The biaxial strain in the (001) plane required for the volume per atom of NiPdSi2 (P2_1/m) to reach 13.65 Å³, within a tolerance of 0.02 Å³, is located by a series of PW91 runs in VASP. The search was confined to the discrete settings -0.75, 0, +0.75 and +1.5 %.

The first run, at 0 %, gives 13.76 Å³.

-0.75 % was tried next, because the value so far was too high and stretching a crystal usually gives it more volume. It gave 13.66 Å³. The tolerance is therefore satisfied, and the search was completed after two runs.